Determination of the thickness of a film with (11-20) faces at which CdHgTeSe (P3m1) attains a prescribed electron affinity

The aim is to find the thickness of a film with (11-20) faces that brings the electron affinity of CdHgTeSe (P3m1) to 4.338 eV, within 0.040 eV. This is done by a sequence of calculations with r2SCAN in the unnamed code. The crystal structures had been relaxed beforehand with PBE. The settings open to calculation are restricted to 4.5, 6.8, 9.1 and 11.4 Å.

A value of 3.603 eV results from the first run, at 4.5 Å. The first run was made at the outermost setting available, and the value it gave lies below the target. Only settings on one side therefore remain, and the next run is made at 9.1 Å, which gives 4.200 eV. The change was in the right sense but insufficient. A run further on, at 11.4 Å, follows and yields 4.324 eV. This value lies within the tolerance of the target, so the search is concluded after three runs.